Target: lattice parameter a of In2O3 (R-3c) equal to 5.7888 Å, within 0.0100 Å. The share of In replaced by Y needed is found from r2SCAN calculations in the unnamed code. Calculations can be carried out at 0, 25, 50, 75 and 100 % and at no other settings.

A first run at 75 % gives 5.7122 Å.

Too low, but one run does not show which way to go. At 50 %, 5.6458 Å is obtained.

Moving the other way, to 100 %, a value of 5.7840 Å is obtained.

The value is within the tolerance, and the search was stopped here, after three runs.